Problem: find the thickness of a film with (0001) faces for which the minimum direct gap of AlGaO3 (R-3) is 3.514 eV, within 0.010 eV. Method: calculations with PBE+D4, carried out in CP2K. The structures used here come from an earlier relaxation with PBE. Keep in mind that the crystal can be computed at 4.5, 8.9, 13.4 and 17.9 Å only.

The search begins with a run at 17.9 Å, which gives 3.538 eV. Next comes 8.9 Å, which gives 3.482 eV. It is chosen because the first run, made at the extreme setting, gave a value that was too high, so only settings on the opposite side are left to try. The results at 8.9 Å and 17.9 Å enclose the target. A run at 13.4 Å, in between, gives 3.513 eV. This meets the target of 3.514 eV within the tolerance, and the search ends.

For reference, all runs from this solution are collected here in the order they were carried out.

| thickness (Å) | minimum direct gap (eV) |
|---|---|
| 17.9 | 3.538 |
| 8.9 | 3.482 |
| 13.4 | 3.513 |